Task: find the pressure at which the change in volume per atom of Ba4Zr3TiO12 (P4/mmm) reaches −3.7 %, within 0.2 %. Calculations use rigid-ion Morse in LAMMPS. Runs are possible at 2, 4, 6 and 8 GPa only.

The first run is at 2 GPa. It gives −1.1 %. The first run used a setting at the end of the range. Its result was too high. Only settings on one side remain. The next run uses 4 GPa. It gives −2.1 %. The last two points, joined by a straight line, hit the target near 7.2 GPa. Next run: 8 GPa. Result: −4.0 %. The results at 4 GPa and 8 GPa bracket the target. We run at 6 GPa. Result: −3.1 %. The search ends without a match. 6 GPa and 8 GPa are neighbours, and their results bracket −3.7 %. Both miss the tolerance. The closest is 8 GPa at −4.0 %. Linear interpolation puts the target near 7.3 GPa.

Run log, in chronological order:

| pressure (GPa) | change in volume (%) |
|---|---|
| 2 | −1.1 |
| 4 | −2.1 |
| 8 | −4.0 |
| 6 | −3.1 |